Which of 12 crystals that contain tin has a density of states near the Fermi level of 0.20 states/eV per atom, within 0.01 states/eV per atom? The density of states near the Fermi level is calculated for one candidate at a time, with PBEsol in GPAW. For each candidate, the volume per atom was calculated earlier. These values appear below.

```
candidate       structure  volume per atom (Å³)
Ge2SnTe2Se          P-3m1                 25.74
MgAuSn       half-Heusler                 22.02
SiGeSn2              C222                 21.76
LiZnAuSn            F-43m                 17.18
Cd2SnTeSe2           Immm                 25.01
AuSn            NiAs type                 22.58
NaSn2As2             R-3m                 25.37
Cd3SnTe2Se2          C2/m                 25.36
Cu2SnBi              Pmmn                 20.52
Co5AuSn2             Amm2                 13.40
Si3SnPbC3            P3m1                 15.78
Li2CuSn             F-43m                 15.12
```

In crystals that contain tin, the volume per atom and the density of states near the Fermi level mostly move in opposite directions, as earlier results show. Those with a larger volume per atom thus tend to have a lower density of states near the Fermi level. This guided the search. The first calculation, for LiZnAuSn, gives 0.24 states/eV per atom. This exceeds the target. Cu2SnBi is chosen next, since its volume per atom of 20.52 Å³ is larger. The result is 0.39 states/eV per atom. The result for Cu2SnBi goes against the rule of thumb. It lies further from the target. Factors other than the volume per atom matter as well. The search goes on. To lower the result, the search moves to a larger volume per atom, selecting AuSn (22.58 Å³). The value obtained is 0.32 states/eV per atom. This is too high. A crystal with a larger volume per atom is next. This is Cd2SnTeSe2, with a volume per atom of 25.01 Å³. It gives 0.21 states/eV per atom. This is the crystal that was looked for. No further crystals were checked.